The question is which of 15 crystals that contain calcium reaches a band gap of 2.5 eV within 0.2 eV. Each candidate gets its own HSE06@PBE calculation in GPAW 26.7.0. Before these calculations I relaxed the structures with PBE.

Each candidate is listed with its mean atomic mass, known beforehand.

```
candidate             mean atomic mass (u)
Ca2ZrHfO6 (P4/mmm)                    44.6
BaSrCaMgGe2O8 (P3m1)                  40.2
BaCaYBiO6 (F-43m)                     57.1
CaHCl (P6_3/mmc)                      25.5
CaLi2MgP2O8 (P-3)                     19.2
Ca2YInTe5 (P2_1)                     102.4
CaCO3 (Ama2)                          20.0
CaPtB2O6 (R-3)                        35.3
SrCaCl4 (R-3m)                        44.9
SrCaHgSn (I-4m2)                     111.7
Ca2Zr2SO5 (Pmn2_1)                    37.5
CsCa2Nb3O10 (P4/mmm)                  40.7
CaAg2O2 (C2/c)                        57.6
SrCaW2O8 (I-4)                        51.9
CaZn5O6 (P-4m2)                       38.6
```

For crystals that contain calcium, earlier results suggest that the band gap is mostly smaller when the mean atomic mass is higher. I pick the next candidate with this in mind.

The first candidate is Ca2Zr2SO5, and its band gap comes out as 4.2 eV. Too high, so I move to a higher mean atomic mass and pick CaAg2O2 (57.6 u). The result is 2.4 eV. I stopped here, since this crystal fits the target of 2.5 eV.